The question was which of these 13 crystals of three elements has a Young's modulus of 56.33 GPa, give or take 3.00 GPa. I ran the candidates one by one with PBE+D3(BJ) in VASP.

Earlier calculations give the volume per atom for each candidate:

| candidate | structure | volume per atom (Å³) |
|---|---|---|
| HfSnTe4 | P-3m1 | 30.1 |
| In2SeS | P3m1 | 27.7 |
| PtSeS | P2_1/m | 18.6 |
| TiPtS4 | P2/m | 18.2 |
| Al4SeS3 | P3m1 | 22.1 |
| Bi4Se3S3 | P2/m | 26.9 |
| Be2BrCl3 | Cm | 23.3 |
| GeSeS | P2/m | 20.8 |
| ZnSn5O6 | Pmm2 | 17.5 |
| ZrHfSe4 | P2/m | 24.3 |
| Ga3P3H2 | R3m | 17.2 |
| GaBP2 | R3m | 15.6 |
| Cu2ICl | P4mm | 21.6 |

For crystals of three elements, earlier results show a clear trend. A larger volume per atom usually means a lower Young's modulus. So I picked candidates with that in mind.

The first run was for Al4SeS3. It gave a Young's modulus of 50.91 GPa. The value was too low, so the next candidate needed a smaller volume per atom. Cu2ICl has 21.6 Å³. Its result was 27.44 GPa. With Cu2ICl the result moved the wrong way. So volume per atom isn't the only factor. I continued from there. Since the value fell short of the target, PtSeS, with its smaller volume per atom of 18.6 Å³, was taken next, giving 108.25 GPa. A linear estimate from the last two results points to a volume per atom near 20.5 Å³. The closest remaining candidate is GeSeS (20.8 Å³). The result was 57.80 GPa. That matches 56.33 GPa within the tolerance. This is the one. It took four runs.